You wanted to know what strain along [0001] under uniaxial stress brings the band gap of GaN (wurtzite) to 1.60 eV, give or take 0.01 eV. I ran PBEsol calculations in PySCF 2.15.1 to find out. The calculations can only be run at 0, +0.8, +1.6 and +2.4 %.

To begin with I did a run at 0 % and got 1.82 eV. The first run used a setting at one end of the range, and its result was too high. That leaves only the settings on one side, so I tried +0.8 % next, which gave 1.75 eV. A straight line through the last two runs reaches the target at about +2.51 %. The nearest available setting is +2.4 %, which gave 1.60 eV. So +2.4 % does the job, giving 1.60 eV against the target of 1.60 eV, and it took three runs.